Looking through crystals that contain silicon for the right band gap

I went looking among 15 crystals that contain silicon for one with a band gap of 3.138 eV (tolerance 0.200 eV), running the unnamed code with r2SCAN+D3(BJ) on one candidate after another.

The table below lists the formation energy of each candidate, which I took from earlier calculations.

```
candidate	structure	formation energy (eV/atom)
ZrSiO4	I4_1/amd	-3.46
Si2SeS3	P-3m1	-0.64
Ti3NbSi4	Pmmm	-0.54
Sc2ZnSiO6	I4/m	-2.90
Cd2SiGeN4	I-4	-0.46
ZnAg2SiS4	Pmn2_1	-0.65
SiGeO4	Cmmm	-2.38
Ba2SiGeN4	I-4	-1.00
Si3SnO8	Immm	-2.56
SiTe2	Ibam	-0.05
SiSn3O8	C2/m	-2.10
Zr2SiGe	Pmn2_1	-0.97
ZrTiSi2	Pmn2_1	-0.92
Si4Se7S	P3m1	-0.43
ZrTiSi3Ge	C2	-0.52
```

I chose with one rule in mind: for crystals that contain silicon, earlier results show the formation energy and the band gap mostly move in opposite directions, so a higher formation energy points to a smaller band gap.

First up was ZrSiO4, at 5.276 eV.

Too high. Next I took SiSn3O8, whose formation energy is higher (-2.10 eV/atom), and got 2.230 eV.

A straight line through the last two results puts the target at a formation energy of about -2.51 eV/atom. Of the crystals left, Si3SnO8 comes nearest (-2.56 eV/atom), and it gave 4.661 eV.

Joining the last two results with a straight line, I expected the target at a formation energy of roughly -2.27 eV/atom. So I took SiGeO4 (-2.38 eV/atom) and got 4.159 eV.

The search has come up empty. From what I have computed so far, and from the rule that steered the search, the formation energy of the crystal we are after ought to lie between -2.38 eV/atom and -2.10 eV/atom. None of the untried candidates has a value there. For SiSn3O8 I found 2.230 eV, which is the closest result.